## Finding the biaxial strain in the (001) plane that gives Al5AgSe8 (F-43m) a chosen band gap

Which biaxial strain in the (001) plane gives Al5AgSe8 (F-43m) a band gap of 0.831 eV, within 0.040 eV? To find out, we calculate the band gap with PBE in ABINIT 10.8.3 at several settings. Only the settings -4.5, -3, -1.5 and 0 % are open to calculation, and no values in between can be tried.

At -1.5 %, the starting point, the result is 0.369 eV.

The value is too low, but from one run we cannot tell the direction. So we try -3 %, which gives 0.856 eV. This is within the tolerance, and the search ends here after two runs.